Targeting a given electron affinity within films with (110) faces

The search covers 9 films with (110) faces, with the aim of finding an electron affinity of 3.925 eV (tolerance 0.100 eV). Candidates were calculated one after another with r2SCAN in the unnamed plane-wave code. The candidates and their band gaps, as obtained in earlier calculations, are as follows.

| candidate | crystal structure | film | band gap (eV) |
|---|---|---|---|
| Mg5Zn2O7(110) | – | 10 Å, Zn at the surface | 1.74 |
| Cs2SiF6(110) | Fm-3m | 9.4 Å | 7.40 |
| ZnS(110) | zinc blende | 3.9 Å | 3.33 |
| Y2Si2O7(110) | C2/m | 10.8 Å | 4.86 |
| Li4HN(110) | I4_1/a | 6.8 Å | 2.11 |
| NiMoO4(110) | Cmcm | 9.4 Å | 1.14 |
| ZnCdO2(110) | P4/mmm | 4.5 Å | 0.43 |
| LiF(110) | rock salt | 21.3 Å | 6.96 |
| SnSiO4(110) | C222_1 | 15.3 Å | 3.27 |

For films with (110) faces, earlier results indicate that the electron affinity tends to be smaller when the band gap is larger. This was used to select the next candidate.

For SnSiO4(110), the first candidate, the calculated electron affinity is 5.399 eV.

Too high. Moving to a larger band gap, the next candidate is Y2Si2O7(110) (4.86 eV), which yields 1.660 eV.

The linear estimate from the last two results is a band gap of about 3.90 eV. The closest remaining candidate is ZnS(110), with 3.33 eV, and it yields 3.006 eV.

The search ended without a match. From the results obtained and the selection rule, the target crystal is expected to have a band gap between 3.27 eV and 3.33 eV, but none of the untried candidates falls in this interval. The closest value was obtained for ZnS(110), at 3.006 eV.